# Selection of a crystal by minimum optical phonon frequency from crystals of space group R-3m that contain oxygen

One candidate at a time, r2SCAN calculations in VASP give the minimum optical phonon frequency of 11 crystals of space group R-3m that contain oxygen, until one reaches 92.2 cm⁻¹ within 2.0 cm⁻¹.

Earlier calculations provide the volumes per atom below for the candidates.

```
candidate  volume per atom (Å³)
YOF                       13.11
InAgO2                    14.81
InAuO2                    14.82
CrAgO2                    12.01
LaAgO2                    19.38
ZrHfO4                    10.81
InCuO2                    13.76
MgHgO2                    13.36
KLaO2                     18.56
KCrO2                     12.06
HgPbO2                    20.78
```

For crystals of space group R-3m that contain oxygen, earlier results show that a larger volume per atom mostly goes with a lower minimum optical phonon frequency, and the choice of candidates follows this. The minimum optical phonon frequency of InAuO2, the first candidate, comes out as 96.5 cm⁻¹. This is too high, so a crystal with a larger volume per atom is next: LaAgO2, at 19.38 Å³. It gives 84.8 cm⁻¹. The value is below the target. A candidate with a smaller volume per atom, KLaO2 at 18.56 Å³, gives 91.9 cm⁻¹. This lies within tolerance, so this crystal is the one sought.